## Selection of a crystal with a chosen change in volume per atom from point defects in crystals that contain phosphorus

The search concerns 13 point defects in crystals that contain phosphorus. The aim is to find one with a change in volume per atom of 2.04 % ± 0.40 %, calculating the candidates one at a time with LDA in GPAW 26.7.0.

The distance to the site's neighbours of each candidate is known from earlier calculations and is listed below.

| candidate | crystal structure | defect | mean distance to neighbours (Å) |
|---|---|---|---|
| GaP | I-4m2 | Se-doped, +2.4% biaxial strain in the (001) plane, cell of 32 atoms | 2.5363 |
| Al2In2As3P | R3m | Ge-doped, cell of 32 atoms | 2.5173 |
| NiSi3P4 | I-42m | Al-doped, cell of 32 atoms | 2.3296 |
| Al4AsP3 | Amm2 | 25% Pb | 2.6564 |
| AlIn2AsP2 | I-4m2 | Ge-doped, cell of 30 atoms | 2.5458 |
| Al2AsP | P-4m2 | Se-doped, cell of 32 atoms | 2.5160 |
| GaIn3P4 | P-43m | 25% Te | 2.8187 |
| Al4GaP5 | I-4 | Ge-doped, cell of 30 atoms | 2.4215 |
| ZnSnP2 | I-42d | Au-doped, cell of 32 atoms | 2.3872 |
| Ga4As3P | Amm2 | Te-doped, −1.5% biaxial strain in the (001) plane, cell of 32 atoms | 2.6337 |
| Al2PN | R3m | 25% Ge | 2.3715 |
| BP | zinc blende | S-doped, cell of 54 atoms | 1.9570 |
| ZnCdPF | P-6m2 | Se-doped, cell of 32 atoms | 2.5196 |

The choice is guided by earlier results for point defects in crystals that contain phosphorus. In these, a larger distance to the site's neighbours mostly accompanies a larger change in volume per atom.

Al2PN with 25% Ge is calculated first and gives a change in volume per atom of −0.57 %. The result falls short of the target. The next candidate should have a larger distance to the site's neighbours, and Se-doped GaP, at 2.5363 Å, is chosen. It yields 0.03 %. Since the value is too low, the search moves to a larger distance to the site's neighbours. Al4AsP3 with 25% Pb, with 2.6564 Å, gives 8.42 %. A straight line through the two most recent points reaches the target at a distance to the site's neighbours of roughly 2.5651 Å. The nearest candidate left is Ge-doped AlIn2AsP2, at 2.5458 Å, and its result is 0.10 %. This is too low, so a crystal with a larger distance to the site's neighbours is next: Te-doped Ga4As3P, with 2.6337 Å. It gives 1.52 %. The search ends without a match. From the results so far and the rule guiding the search, the wanted crystal should have a distance to the site's neighbours between 2.6337 Å and 2.6564 Å. None of the untried candidates falls in that interval. The closest result was that of Te-doped Ga4As3P, at 1.52 %.